Target: bulk modulus of 174.6 GPa, within 6.0 GPa, among 15 crystals that contain indium. Method PBEsol, program VASP, one candidate per run. The table below lists the formation energy for each candidate, as obtained in earlier calculations.

```
candidate     structure  formation energy (eV/atom)
ScInCu2O4          R-3m                      -1.810
Zn2AlGa2InO8       C2/m                      -1.993
ZnInAgTe3            Cm                      -0.266
YAl2Ga2InN6          C2                      -0.882
In5As2P3            R3m                      -0.193
In2CdSe4            I-4                      -0.535
Sc2AlInN4          Cmmm                      -1.244
AlIn4P5           I-4m2                      -0.267
In2PBr           Pmn2_1                      -0.252
LaScInN3           I4mm                      -1.016
AlIn4As5            R3m                      -0.227
AlIn3Sb4           P3m1                      -0.060
Rb2ScInSe4        I-42m                      -1.166
AlInS3              R-3                      -0.833
Ga2InSb3          I-4m2                      -0.089
```

Among crystals that contain indium, earlier results indicate that a higher formation energy mostly goes with a lower bulk modulus. The choice of candidates was guided by this. First run, In2PBr: bulk modulus 28.1 GPa. Too low. Next is ScInCu2O4, whose formation energy is lower (-1.810 eV/atom). Result: 141.4 GPa. This is too low, so a crystal with a lower formation energy is taken next: Zn2AlGa2InO8, with -1.993 eV/atom. It gives 175.8 GPa. With this result the search ends, since this crystal is the one being looked for.